We want the lattice parameter a of GeSn (zinc blende) to be 6.10 Å, give or take 0.01 Å. The setting we change is the pressure. Each run is a PET-OMat-S calculation in UPET 0.3.1. The calculations can be done at 0, 1.5, 3, 4.5 and 6 GPa. No other settings are available.

First run: at 0 GPa, we get 6.21 Å. The last value was too high. Since pressure usually shortens the lattice parameters, the right move is toward 1.5 GPa. The result there is 6.15 Å. Using a straight line through the last two runs, we expect the target near 2.8 GPa. The closest setting is 3 GPa, and it gives 6.10 Å. That is within the tolerance, so the search stops here.

Here are all the runs from above, in the order in which they were done.

| pressure (GPa) | a (Å) |
|---|---|
| 0 | 6.21 |
| 1.5 | 6.15 |
| 3 | 6.10 |